Selection by Fermi velocity among crystals that contain tellurium

From a set of 8 crystals that contain tellurium, a crystal with a Fermi velocity of 3.358 ×10⁵ m/s, within 0.100 ×10⁵ m/s, is to be found by successive PBE calculations with CP2K. Structural relaxation was performed separately, using PBE+D3(BJ), before the properties were computed.

The candidates are listed below together with their known mean atomic masses.

```
candidate  structure  mean atomic mass (u)
ZrTeSe           R3m                 99.27
IrTe2      CdI2 type                149.14
PtTeS           P3m1                118.25
ZrTe2      CdI2 type                115.47
TaTe2           R-3m                145.38
PtTe2      CdI2 type                150.09
VTeSe            R3m                 85.84
NiPtTe2          R3m                127.24
```

Candidates are selected on the basis that, for crystals that contain tellurium, earlier results mostly link a higher mean atomic mass with a higher Fermi velocity.

PtTe2 is calculated first and gives 5.767 ×10⁵ m/s.

As the result is too high, ZrTeSe is calculated next, its mean atomic mass of 99.27 u being lower. It yields 2.290 ×10⁵ m/s.

From a straight line through the two most recent results, a mean atomic mass of about 114.88 u is expected to meet the target. ZrTe2 (115.47 u) comes closest among those left and gives 5.417 ×10⁵ m/s.

The wanted crystal could not be located among the candidates examined. It is inferred from the results and the governing rule that its mean atomic mass lies between 99.27 u and 115.47 u, a range in which no untried candidate is found. Across the three runs performed, the closest value, 2.290 ×10⁵ m/s, was computed for ZrTeSe.